Problem: at which share of O replaced by N does the lattice parameter a of VO (rock salt) reach 4.099 Å, within 0.003 Å? Calculations with r2SCAN in the unnamed plane-wave code answer this. The calculations are restricted to the settings 0, 50, 75 and 100 %.

Starting at 75 % gives 4.114 Å. The value lies above the target. With only one run, the direction is unknown, so 50 % is tried next. It yields 4.129 Å. From the last two runs, a straight line puts the target near 100 %. Taking the closest setting, 100 %, gives 4.100 Å. With 4.100 Å at 100 %, the condition is fulfilled after three runs.